Finding the biaxial strain in the (001) plane that gives TaVO5 (P2_1/m) the wanted volume per atom

Here we search for the biaxial strain in the (001) plane at which the volume per atom of TaVO5 (P2_1/m) equals 13.077 Å³ to within 0.030 Å³, using PBEsol in GPAW. The workflow supports runs at -1.2, 0, +1.2 and +2.4 % and at no other settings.

To begin with, we calculate at 0 % and get 12.885 Å³. With the value too low at this point, the physics helps: stretching a crystal usually gives it more volume. Following that, the next setting is +2.4 %, which gave 13.250 Å³. The linear estimate from the last two runs is about +1.3 %. The nearest setting we can use is +1.2 %, and it gives 13.066 Å³. With that, the result is within the tolerance and the search is done.